## Tuning the mean nearest-neighbour distance of NbAl3 (I4/mmm) through the pressure

We want the pressure at which NbAl3 (I4/mmm) has a mean nearest-neighbour distance of 2.6838 Å, give or take 0.0030 Å. To find it we run r2SCAN calculations with VASP. Now, runs can be done at 0, 1.5, 3 and 6 GPa, but not at any other setting.

Our opening run at 6 GPa yields 2.6735 Å. What we have so far is too low. Physics helps here: pressure usually brings the atoms closer together. Following that, the next setting is 3 GPa, and it gives 2.6904 Å. Here the search ends without a setting that works. The target of 2.6838 Å lies between the results for 3 GPa and 6 GPa, which are neighbours among the available settings, but neither result is within the tolerance. The closer of the two is 3 GPa, with 2.6904 Å, and a straight line between the two results would reach the target at about 4.2 GPa.